**Pressure needed for the target lattice parameter a of TiMoN2 (P-3m1)**

At which pressure does the lattice parameter a of TiMoN2 (P-3m1) come to 2.867 Å, within 0.002 Å? We answer this with MACE-MPA-0 calculations in MACE 0.3.16. At present, runs can be done only at 0, 5, 10 and 15 GPa.

At 0 GPa, the first run gives 2.880 Å. The value so far is too high. Since pressure usually shortens the lattice parameters, the next run used 5 GPa, which gave 2.866 Å.

The target, 2.867 Å, is met within tolerance. Search complete. An interpolation between the runs gives about 4.64 GPa for exactly 2.867 Å.